## Search over pressure for a set lattice parameter b of InI (Cmcm)

The question is which pressure brings the lattice parameter b of InI (Cmcm) to 12.551 Å, within 0.040 Å. Calculations with r2SCAN in VASP answer it. The available settings are 0, 1.5, 3 and 6 GPa. No others can be run.

First setting: 3 GPa. Result: 12.310 Å.
So far the result is too low. Since pressure usually shortens the lattice parameters, the next setting is 1.5 GPa. It gave 12.534 Å.
This matches the target within the tolerance. The search ends here.